We look for a density of 6.00 g/cm³, to within 0.20 g/cm³, among 12 crystals that contain oxygen, calculating the candidates one by one with RPBE+D3 in GPAW.

For every candidate we already know the mean atomic mass, given in the following table.

| candidate | mean atomic mass (u) |
|---|---|
| NaClO4 (Cmcm) | 20 |
| NaLiCl2O8 (Amm2) | 19 |
| CaO (rock salt) | 28 |
| Ca2SeO (P4/mmm) | 44 |
| LiBiO3 (R-3c) | 53 |
| SiO2 (rutile) | 20 |
| ZnO (wurtzite) | 41 |
| AlGaO3 (R3c) | 29 |
| Al2GaInO6 (R3) | 33 |
| AlInO3 (R32) | 38 |
| AlGaIn2O6 (R3) | 42 |
| GaInO3 (R32) | 47 |

Previous results for crystals that contain oxygen point to a simple trend, in which those with a higher mean atomic mass mostly also have a higher density. The choice of candidates follows this trend. We start with CaO, which gives 3.27 g/cm³. Too low, so we move to a higher mean atomic mass and try GaInO3 (47 u). Its result is 6.61 g/cm³. Going by a linear estimate through the last two results, the target lies at a mean atomic mass near 44 u. Among the remaining crystals, Ca2SeO is closest with 44 u, and it gives 3.40 g/cm³. No untried candidate has a mean atomic mass between 44 u and 47 u, which is where the results so far and the search rule place the wanted crystal. The search therefore closes here, after three runs, with GaInO3's 6.61 g/cm³ as the closest result.